Target: a mean nearest-neighbour distance of 1.61 Å, within 0.05 Å. Candidates: 9 crystals of space group P3_221. Method: PBE in GPAW, one candidate per run.

Candidates and their known mean atomic masses:

```
candidate,mean atomic mass (u)
AlPO4,20.3
SnO2,50.2
HgS,116.3
HgTe,164.1
HgSe,139.8
CdSe,95.7
Te,127.6
CdTe,120.0
SiO2,20.0
```

The selection uses a trend from earlier results for crystals of space group P3_221: where the mean atomic mass is higher, the mean nearest-neighbour distance is mostly larger.

CdTe is calculated first and gives 2.88 Å.

Too high. Moving to a lower mean atomic mass, the next run is AlPO4 (mean atomic mass 20.3 u), with a result of 1.58 Å.

With this result the target of 1.61 Å is met. This is the crystal sought.